The biaxial strain in the (001) plane giving TaNb2P3 (Fdd2) a mean nearest-neighbour distance of 2.5178 Å (within 0.0005 Å) is sought. Each run uses PBEsol in VASP. Runs are available only at -0.75, 0, +0.75 and +1.5 %.

The first calculation, at +1.5 %, gives 2.5216 Å. Because stretching a crystal usually moves its atoms apart, a value that is too high calls for a step toward 0 %. Run at 0 %: 2.5145 Å. A line through the last two results gives about +0.70 %. Nearest setting is +0.75 %, result 2.5175 Å. Result 2.5175 Å at +0.75 %, within tolerance. Search ends.

Summary of all runs above, oldest first:

| strain (%) | mean nearest-neighbour distance (Å) |
|---|---|
| 1.5 | 2.5216 |
| 0 | 2.5145 |
| 0.75 | 2.5175 |